Among 12 crystals that contain indium, the one with an effective hole mass of 0.322 mₑ, within 0.020 mₑ, is sought. Candidates are calculated one after another with r2SCAN, using GPAW 26.7.0. Values of minimum direct gap from earlier calculations are available for all candidates and are given below.

```
candidate    structure  minimum direct gap (eV)
In4As3P             Cm                      0.3
Ga2In2AsP3          Pm                      1.0
AlInHgTe2S2         C2                      1.2
Sc3Al2InN6          Cm                      2.7
AlIn3AsP3         P3m1                      1.1
LiInS2           I-42d                      2.7
AlInCdTe4          I-4                      1.8
AlIn3As4            Pm                      0.6
Ga3In5Te8           C2                      0.7
In3BP4           P-43m                      1.2
AlIn7N8             Pm                      0.3
AlInCd2O5     P6_3/mmc                      0.7
```

Earlier results for crystals that contain indium show that a larger minimum direct gap mostly goes with a larger effective hole mass. This tendency guided the choice of candidates.

1. The search begins with AlIn3As4, which gives 0.119 mₑ.
2. The result lies below the target, so Ga2In2AsP3, whose minimum direct gap is larger at 1.0 eV, is calculated next. It yields 0.200 mₑ.
3. A linear estimate based on the two most recent results suggests a minimum direct gap near 1.6 eV. Calculated next is AlInCdTe4, the nearest remaining at 1.8 eV, giving 0.310 mₑ.

This crystal is therefore the one sought.